Task: among 10 crystals of four elements, find one whose maximum zone-centre phonon frequency without LO shift is 595.71 cm⁻¹, within 20.00 cm⁻¹. Candidates are computed one after another. We use SevenNet-l3i5+D3(BJ) in SevenNet. Each candidate's volume per atom was calculated before. The values are listed here.

| candidate | structure | volume per atom (Å³) |
|---|---|---|
| Ti2SnPb3O9 | Cmmm | 12.811 |
| LuNbSi2O8 | I-4m2 | 10.937 |
| HfSiSn2O8 | Cmm2 | 11.232 |
| WMoSe2S2 | Pm | 18.276 |
| LaBiTe2O | P4/nmm | 28.256 |
| ScBe2N2Cl | P-6m2 | 10.118 |
| YScAl2O6 | P-3m1 | 11.106 |
| NaAgHI | P4mm | 23.488 |
| La2YAlO6 | P4/mmm | 13.378 |
| YSc2In2N5 | R3m | 12.525 |

The choice rests on earlier results for crystals of four elements. There, a larger volume per atom mostly comes with a lower maximum zone-centre phonon frequency without LO shift. We start with LaBiTe2O. The result is 419.50 cm⁻¹. The result lies below the target. So we move to a smaller volume per atom. NaAgHI, with 23.488 Å³, gives 592.70 cm⁻¹. This crystal fits. The search is complete after two runs.